This part asks at which biaxial strain in the (0001) plane the volume per atom of Ge2As2Te5 (P-3m1) comes to 29.427 Å³, with a tolerance of 0.050 Å³. To answer this, calculations were run with rVV10 in the unnamed plane-wave code. No settings other than -1.2, 0, +1.2 and +2.4 % can be used in the calculations.

Starting at -1.2 %, the calculated value is 28.735 Å³.

At this stage the value is too low. Since stretching a crystal usually gives it more volume, the search moved to +1.2 %, and the calculation there gave 29.398 Å³. With this value inside the tolerance, the search is finished.